Among 8 films with (11-20) faces, we look for an ionisation energy of 7.34 eV, with a tolerance of 0.07 eV. The ionisation energy is calculated with HSE06+D3(BJ)-ATM in the unnamed code, one crystal after another. The crystal structures were relaxed beforehand with PBE.

The band gap of each candidate is known from previous calculations and is given in the table.

| candidate | crystal structure | film | band gap (eV) |
|---|---|---|---|
| GaInSb2(11-20) | R3m | 11.4 Å | 0.98 |
| Zn2SeS(11-20) | P3m1 | 5.9 Å | 3.40 |
| GaIn3As4(11-20) | R3m | 8.6 Å | 1.44 |
| LaY4N5(11-20) | R-3m | 7.0 Å | 1.64 |
| InGaZnO4(11-20) | R3m | 6.7 Å | 3.03 |
| CdHgTeS(11-20) | R3m | 6.7 Å | 1.72 |
| Al3In2Sb5(11-20) | R3m | 9.0 Å | 1.35 |
| Mg3ZnO4(11-20) | R-3m | 4.5 Å | 2.02 |

For films with (11-20) faces, earlier results suggest that the band gap and the ionisation energy tend to rise together. That helps in choosing which candidate to try. We start with GaIn3As4(11-20), which gives 5.32 eV. Since the value is too low, we move to InGaZnO4(11-20), which has a larger band gap (3.03 eV). The result is 7.32 eV. This crystal meets the target of 7.34 eV, so the search stops after two runs.